# A target transverse speed of sound in crystals of space group I4/mmm

Which of these 10 crystals of space group I4/mmm has a transverse speed of sound of 1.87 km/s, within 0.09 km/s? We'll check them one by one, using PET-MAD-S 1.6 in UPET.

Earlier calculations gave the mean nearest-neighbour distance for every candidate. The table lists them.

| candidate | mean nearest-neighbour distance (Å) |
|---|---|
| YSc2InAs4 | 2.819 |
| Cu2AgAu | 2.696 |
| Hf4NbN5 | 2.228 |
| Zr2N2O | 2.044 |
| LiHfGe | 2.703 |
| Sn5Te4S | 3.062 |
| Ti3VC4 | 2.137 |
| Rh2IrSn | 2.763 |
| Hf3Nb2C5 | 2.260 |
| YNi2Si2 | 2.436 |

Earlier results for crystals of space group I4/mmm show a pattern. Those with a larger mean nearest-neighbour distance mostly have a lower transverse speed of sound. We use that to pick the next candidate.

1. We start with Zr2N2O. Its transverse speed of sound comes out at 3.03 km/s.
2. The value is too high, so we move to a larger mean nearest-neighbour distance. We take YNi2Si2 (2.436 Å) and get 3.52 km/s.
3. The result for YNi2Si2 moved away from the target. That goes against the rule of thumb. So the mean nearest-neighbour distance isn't all that counts. We keep going. To bring the value down, the next crystal needed a larger mean nearest-neighbour distance. I took YSc2InAs4, with 2.819 Å, and the result was 2.70 km/s.
4. Too high. So next we want a larger mean nearest-neighbour distance. That's Sn5Te4S, at 3.062 Å. It gives 1.82 km/s.

That matches 1.87 km/s. This is the one. It took four runs.